To find the pressure giving Cs2TeI6 (Fm-3m) a change in volume per atom of -11.868 % (tolerance 0.400 %), a series of r2SCAN calculations was run in VASP 6.6.1. Runs are limited to 0.5, 1, 1.5 and 2 GPa.

The first run, at 1 GPa, gives -7.041 %. This is above the target. Since one run does not show which direction to take, a second run is made at 2 GPa. It gives -11.629 %. This meets the target of -11.868 % within the tolerance, and the search stops here.